**Finding the volume per atom that gives Hg (Pm-3m) a chosen pressure**

For Hg (Pm-3m), the question is at which volume per atom the pressure reaches -3.9 GPa, within 0.4 GPa. Calculations with LDA in the unnamed code answer it one run at a time. It helps to keep in mind that the calculations cover just 21.336, 22.306, 23.276, 24.159, 25.216, 26.185 and 27.156 Å³, and nothing beyond these settings.

The search opens at 25.216 Å³, with a result of -1.9 GPa. It is known that a smaller volume means a higher pressure. Because the result obtained so far is too high, the next run uses 26.185 Å³, and it yields -3.2 GPa. A straight line through the last two runs reaches the target at about 26.71 Å³. The nearest available setting is 27.156 Å³, which gives -4.1 GPa. This result is within the tolerance, which brings the search to an end.